Among 12 crystals that contain fluorine, we seek one with a density of 4.122 g/cm³ within 0.090 g/cm³. The calculations use r2SCAN as implemented in VASP, one candidate at a time. We list the candidates together with their known mean atomic masses.

```
candidate,structure,mean atomic mass (u)
Rb2NaScF6,Fm-3m,35
LaSeF,P6_3/mmc,79
CsSnF3,R3c,62
CsIn2MoF6,Fm-3m,57
K3MoF6,Fm-3m,33
Na2AlGaF8,Amm2,25
CsGeF3,R3c,53
InF,rock salt,67
Cs2InAgCl4F2,I4/mmm,67
Ba2NiF6,I4/mmm,50
Ca3MgF8,Pm-3m,25
CsCaF3,cubic perovskite,46
```

The choice of candidates follows a trend in earlier results for crystals that contain fluorine. There, a higher mean atomic mass mostly comes with a higher density.

We compute Ca3MgF8 first and obtain 3.260 g/cm³. The result undershoots. A higher mean atomic mass should help, so we take CsCaF3 (46 u). It returns 4.132 g/cm³. The target, 4.122 g/cm³, is thus met by this crystal. In total the search took two runs.